The question was which shear strain between [001] and [110] brings the mean nearest-neighbour distance of Sc2Si2O7 (Fd-3m) to 1.8423 Å, give or take 0.0009 Å. I answered it with PET-OMat-S runs in UPET. We can only run it at 0, +2.25, +4.5 and +6.75 %.

I started at 0 %. That gave 1.8611 Å. The first run used a setting at one end of the range, and its value was too high. So only settings on one side are left. Next I tried +2.25 %. It gives 1.8547 Å. Drawing a straight line through the last two points gives about +6.6 %. The closest I could run was +6.75 %, which gave 1.8421 Å. This lies within the tolerance of the target. The search took three runs.